At which biaxial strain in the (0001) plane does the density of GaInAsP (P3m1) reach 4.805 g/cm³, within 0.010 g/cm³? This was determined by GFN1-xTB calculations in tblite. Calculations are available only at 0, +1, +2 and +3 %.

The search begins at 0 %, where the result is 4.909 g/cm³. The result up to this point is too high. Given that stretching a crystal usually lowers its density, the setting +2 % is taken next, and it gives 4.772 g/cm³. Since the target falls between the values found at 0 % and +2 %, +1 % is chosen next. The result is 4.840 g/cm³. The results for +1 % and +2 %, which are neighbours among the available settings, lie on opposite sides of 4.805 g/cm³, and neither is within the tolerance. The closest result is that of +2 %, namely 4.772 g/cm³. Drawing a straight line between the two results, the target is met at about +1.5 %.